### Step by step: setting the minimum direct gap of ZnS (zinc blende) with the thickness of a film with (110) faces

We look for the thickness of a film with (110) faces at which ZnS (zinc blende) has a minimum direct gap of 2.46 eV. A result within 0.03 eV of this counts as a match. All runs use PBEsol in VASP 6.6.1. To answer this, we work with a short list of settings: 3.8, 7.6, 11.4 and 15.1 Å. No other settings can be used for the runs.

Our first calculation is at 3.8 Å, and the result is 2.84 eV.

A value that is too high at an extreme setting narrows the search a good deal: only the settings on one side are left. Following this, we move on to 7.6 Å. The calculation gives 2.48 eV. Because this is within the tolerance, the search is finished after two runs.